**Search for the pressure that gives Al4Ni5Cu3 (P3m1) a target density**

At which pressure does Al4Ni5Cu3 (P3m1) have a density of 7.74 g/cm³? A deviation of up to 0.03 g/cm³ is accepted. The search uses PBEsol calculations run in SIESTA 5.4.2. No runs can be made at settings other than 0, 5, 10, 15 and 20 GPa.

At 0 GPa, the first run gives 7.10 g/cm³. The last result was too low. It follows from physics that pressure raises the density. The search accordingly proceeds to 5 GPa. The run gives 7.28 g/cm³. A straight line through the last two runs reaches the target at about 17.8 GPa. The nearest available setting is 20 GPa. It gives 7.76 g/cm³. This value is within the tolerance around the target of 7.74 g/cm³. The search is complete after three runs.

The table below lists all runs described above, in the order in which they were made.

| pressure (GPa) | density (g/cm³) |
|---|---|
| 0 | 7.10 |
| 5 | 7.28 |
| 20 | 7.76 |